Goal: a lattice parameter a of 3.5477 Å (within 0.0020 Å) for Cu (fcc), to be reached by adjusting the pressure. All runs used PBEsol in VASP 6.6.1. Runs were possible only at 0, 1.5, 3 and 6 GPa.

The first run, at 1.5 GPa, gave 3.5577 Å. Since the value was too high and pressure usually shortens the lattice parameters, the setting was moved to 6 GPa. That run gave 3.5284 Å. A straight line through the last two runs reached the target at about 3.0 GPa. The nearest available setting was 3 GPa, which gave 3.5475 Å. That met the target within the tolerance. The search was closed after three runs.